The question: which of 12 crystals of space group P3m1 that contain nitrogen has a Young's modulus of 269 GPa, within 10 GPa? We calculate the Young's modulus with PET-OMAD-S in UPET 0.3.1, one candidate at a time. From earlier calculations we already know the formation energy of each candidate:

```
candidate   formation energy (eV/atom)
Al3P2N                           -0.59
AlB5N6                           -1.16
Ga3AlN4                          -0.83
AlGaIn2N4                        -0.44
Zr3Hf2VN6                        -1.75
Al2Ga4P3N3                       -0.48
NbW2CN2                          -0.57
Y3Sc2GaN6                        -1.60
Ti2NbW3N6                        -0.98
TiTaCN                           -0.95
Zr3Hf2TiN6                       -1.95
Al2Ga3InN6                       -0.75
```

For crystals of space group P3m1 that contain nitrogen, earlier results suggest a simple rule: a higher formation energy mostly means a lower Young's modulus. We follow it here.

1. Starting with Al3P2N, we get 115 GPa.
2. The value is too low. Going to a lower formation energy, the next candidate is AlB5N6 at -1.16 eV/atom, giving 566 GPa.
3. A straight line through the last two results puts the target at a formation energy of about -0.78 eV/atom. Of those left, Al2Ga3InN6 comes nearest (-0.75 eV/atom), and it gives 234 GPa.
4. Drawing a straight line through the two latest results, we expect the target near a formation energy of -0.79 eV/atom. We take Ga3AlN4 (-0.83 eV/atom) and get 264 GPa.

This is the crystal we were looking for, found after four runs.